Calculations with PET-OMAD-S in UPET determine at which pressure the density of TiO2 (Pnma) reaches 4.2 g/cm³ within 0.1 g/cm³. Computations were restricted to 0, 5, 10 and 20 GPa.

Starting at 0 GPa, the result is 3.9 g/cm³. As pressure raises the density and the result so far is too low, the search moves to 10 GPa, giving 4.4 g/cm³. A straight line through the last two runs reaches the target at about 6.0 GPa. The nearest available setting, 5 GPa, gives 4.2 g/cm³. The result matches the target of 4.2 g/cm³ within tolerance, and no further runs are needed.